## Screening crystals of space group Pmn2_1 for a desired minimum direct gap

Among 10 crystals of space group Pmn2_1, a crystal is sought whose minimum direct gap is 2.838 eV, within 0.090 eV. Each candidate is calculated in turn with HSE06@PBE, using GPAW 26.7.0. Before these calculations, the structures were relaxed with PBE, which is not the method used here. Each candidate's mean atomic mass is known beforehand and given in the table.

<table>
<tr><th>candidate</th><th>mean atomic mass (u)</th></tr>
<tr><td>ZnCdSe2</td><td>83.93</td></tr>
<tr><td>Li2ZnSnS4</td><td>40.78</td></tr>
<tr><td>LiAgCl2</td><td>46.43</td></tr>
<tr><td>Cd2SeS</td><td>83.96</td></tr>
<tr><td>GaInP2</td><td>61.62</td></tr>
<tr><td>Ga2AsP</td><td>61.34</td></tr>
<tr><td>YHO2</td><td>30.48</td></tr>
<tr><td>OsSbP</td><td>114.32</td></tr>
<tr><td>AuHO2</td><td>57.49</td></tr>
<tr><td>Al3AsP2</td><td>36.30</td></tr>
</table>

Earlier results for crystals of space group Pmn2_1 show that those with a higher mean atomic mass mostly have a smaller minimum direct gap. This guides the choice of candidates.

1. First, Cd2SeS is calculated, giving 1.445 eV.
2. Since the result is too low, GaInP2 is chosen next for its lower mean atomic mass of 61.62 u. The result is 1.531 eV.
3. As the value is below the target, Li2ZnSnS4 is tried next, having a lower mean atomic mass (40.78 u). It yields 2.844 eV.

With the target at 2.838 eV, this result is close enough, and the search concludes with this crystal.